Out of 11 crystals of space group P4/mmm, we want the one with a bulk modulus of 218 GPa, within 9 GPa. Calculations use PET-OMAD-S in UPET and treat one candidate at a time.

The table below lists the volume per atom for each candidate, taken from earlier calculations.

```
candidate   volume per atom (Å³)
MoTeO6                     14.29
ZrNbC2                     11.79
Mg4GePb                    23.90
CsSnICl2                   37.42
CsPbICl2                   39.72
Ca2AsH                     21.19
NbW3                       16.10
LaYSe2                     25.18
Co2IrSi3                   11.31
Mg4GeSn                    23.46
Li2Mg3As2S                 17.71
```

In earlier work on crystals of space group P4/mmm, crystals with a larger volume per atom mostly had a lower bulk modulus. We rely on this trend, within crystals of space group P4/mmm, to pick the next candidate.

The first calculation, for NbW3, gives 258 GPa.

That is too high, so the next candidate has a larger volume per atom: Ca2AsH, with 21.19 Å³. It gives 47 GPa.

The linear estimate through the last two points is a volume per atom of about 17.06 Å³. We calculate Li2Mg3As2S, whose volume per atom of 17.71 Å³ is closest, and get 54 GPa.

At this point the search has to stop. We were aiming for 218 GPa, and the rule we followed, together with what the calculations gave, narrows the volume per atom to between 16.10 Å³ and 17.71 Å³. No untried candidate sits in that interval. Of all three runs, the one for NbW3 came nearest, at 258 GPa.